## Finding the biaxial strain in the (110) plane at which Ba6SiGeO10 (I-42m) has the wanted volume per atom

We want to find the biaxial strain in the (110) plane at which the volume per atom of Ba6SiGeO10 (I-42m) comes to 16.96 Å³, to within 0.02 Å³, using r2SCAN calculations in VASP 6.6.1. The setup allows runs at -1, -0.5, 0, +0.5 and +1 % only, and nothing in between.

At -0.5 %, the starting point, the result is 16.90 Å³.
Our current value was too low. Physics helps here: stretching a crystal usually gives it more volume. That fixes the side of the next setting, 0 %, and the run there gave 17.00 Å³.
No available setting meets the tolerance. The neighbours -0.5 % and 0 % bracket the target of 16.96 Å³, yet both miss it. Of the two, 0 % comes closest with 17.00 Å³, and interpolating linearly between them puts the target near -0.20 %.